The goal is to find the share of P replaced by As at which the density for TaNbP2 (Cm) comes to 10.029 g/cm³, within 0.060 g/cm³. I ran r2SCAN calculations in VASP 6.6.1 at several settings. Runs are limited to 0, 16.7, 50, 83.3 and 100 %, and no other settings are available.

I started at 50 % and got 9.468 g/cm³. That's too low, and from one run there's no telling which way to go, so the second run is at 100 %. It gives 10.060 g/cm³. That's within the tolerance, so the search is done. Interpolated between the runs, the setting for exactly 10.029 g/cm³ is about 97.4 %.